### Biaxial strain in the (001) plane as a means of setting the maximum atomic spin moment of NbCrCN (P4/mmm)

Calculations with PBEsol in VASP are used to locate the biaxial strain in the (001) plane at which the maximum atomic spin moment of NbCrCN (P4/mmm) reaches 2.36 μB to within 0.01 μB. Runs are limited to 0, +0.8, +1.6 and +2.4 %, and no intermediate settings are available.

A first calculation is made at +2.4 % and gives 2.45 μB. A value that is too high at the outermost setting leaves only one direction for the search. The next run therefore used +0.8 %, and the value obtained was 2.36 μB. This lies within the tolerance, and the search is complete after two runs in total.